# Crystals that contain lithium with a chosen effective hole mass

This entry searches 9 crystals that contain lithium for one with an effective hole mass of 0.319 mₑ, within 0.060 mₑ. Each candidate is calculated in turn with SCAN in VASP.

The minimum direct gap of each candidate comes from earlier calculations and is collected in the following table.

```
candidate          minimum direct gap (eV)
Li6AsP (P-6m2)                        2.54
NaLiO (P6_3/mmc)                      4.01
NaLi2As (Heusler)                     2.35
NaLiTaNbO6 (R3)                       3.74
CsLiSe (P4/nmm)                       2.80
CsLi2Sb (Heusler)                     1.53
RbLi2Sb (Heusler)                     1.93
LiInO2 (I4_1/amd)                     3.17
LiTaNbHO6 (R3)                        3.65
```

Among crystals that contain lithium, a larger minimum direct gap has mostly gone with a larger effective hole mass in earlier results. That is a useful guide for picking the next candidate.

1. Starting with Li6AsP, the calculation gives 0.564 mₑ.
2. That is too high, so the next candidate has a smaller minimum direct gap: NaLi2As, with 2.35 eV. It gives 0.321 mₑ.

This is the crystal that was being looked for, so the search ends here.